For Al2GaAs3 (P3m1), the mean nearest-neighbour distance should reach 2.445 Å, within 0.001 Å. The biaxial strain in the (11-20) plane needed is found with GFN1-xTB in tblite. Calculations are available only at 0, +0.8, +1.6 and +2.4 %.

The first result, at 0 %, is 2.429 Å.
So far the result is too low, and stretching a crystal usually moves its atoms apart. The search therefore continues with +1.6 %, giving 2.445 Å.
The result is within the tolerance, and no further run is needed.